Finding a crystal with a specified band gap among crystals that contain oxygen

The search is for a crystal among 8 crystals that contain oxygen whose band gap is 3.4 eV within 0.1 eV. Calculations with PBEsol in GPAW 26.7.0 are done for one candidate at a time. Prior to these calculations, the geometries were relaxed using another method, r2SCAN. Values of mean atomic mass are known in advance for all candidates and are shown below.

```
candidate	mean atomic mass (u)
WO2 (rutile)	71.95
ZrNb2Pb3O9 (P4/mmm)	69.51
GeO2 (P3_221)	34.88
LaAl2BiO6 (P-3m1)	49.78
WMoO6 (Pc)	46.97
Si3SnO8 (C2/m)	27.58
ZrTi2GeO8 (I-42m)	32.30
AlGaO3 (R3c)	28.94
```

The choice was guided by a trend seen in earlier results for crystals that contain oxygen: a higher mean atomic mass mostly comes with a smaller band gap. The search begins with WO2. Its band gap comes out as 0.0 eV. As the result is below the target, ZrTi2GeO8 was chosen next for its lower mean atomic mass (32.30 u). This gives 2.6 eV. This is too low, so a crystal with a lower mean atomic mass is taken next: Si3SnO8, with a mean atomic mass of 27.58 u. It gives 3.4 eV. This is therefore the crystal that was being looked for, with the target of 3.4 eV met within tolerance.